Search over shear strain between [001] and [110] for the band gap of Si (diamond)

The aim was a band gap of 0.144 eV for Si (diamond), with a tolerance of 0.020 eV, reached by varying the shear strain between [001] and [110]. All runs were done in Quantum ESPRESSO 7.5 at the PBEsol level. Runs were available for 0, +1.5, +3 and +4.5 %, and only for these.

Starting at 0 %, the calculation returned 0.466 eV. Next came +1.5 %, which gave 0.385 eV. It was chosen because the first run, made at an extreme setting, had given a value that was too high, leaving settings on one side only.

A further step in the same direction, to +4.5 %, gave 0.153 eV. The search ended here, since the result was within the tolerance.